### Search for a prescribed effective hole mass among crystals of space group P3m1

Which of 10 crystals of space group P3m1 has an effective hole mass of 1.05 mₑ, within 0.08 mₑ? We calculate the effective hole mass one candidate at a time with AM05 in SIESTA 5.4.2. Structures were relaxed beforehand with PBEsol.

From earlier calculations, the candidates have the following minimum direct gaps:

```
candidate   minimum direct gap (eV)
Sc2GaN3                       2.474
LaLuO3                        4.362
MgZn3O4                       1.290
Cs3BiSbBr9                    2.112
Mg4TeSe2S                     1.560
Y2GaN3                        1.601
AlGa3In2P6                    0.844
Zn4TeSe2S                     0.491
Zn2SeS                        1.750
TiSiC2                        0.686
```

Earlier results show that crystals of space group P3m1 with a larger minimum direct gap mostly have a larger effective hole mass. The selection follows this trend.

The first candidate, MgZn3O4, gives 0.80 mₑ. The value is too low. Mg4TeSe2S, with a larger minimum direct gap (1.560 eV), gives 0.52 mₑ. The step to Mg4TeSe2S went the wrong way, showing that the minimum direct gap is not all that counts. We continue. Since the value lies below the target, we turn to Cs3BiSbBr9, whose minimum direct gap is larger at 2.112 eV. It gives 1.04 mₑ. This crystal fulfils the requirement, and the search is complete after three runs.